For AlAs (zinc blende), we vary the pressure and calculate the Grüneisen parameter with PBEsol in VASP 6.6.1 until it meets 0.369, within 0.020. The search is limited to the settings 0, 1.5, 3, 4.5 and 6 GPa.

At 0 GPa, the first calculation yields 0.518. The first run uses a setting at the end of the available range and gives a value that is too high. Only settings on one side remain, so the next run uses 3 GPa, which gives 0.362. This value falls within the tolerance, and the search concludes. By interpolation, the runs give about 2.87 GPa as the setting for exactly 0.369.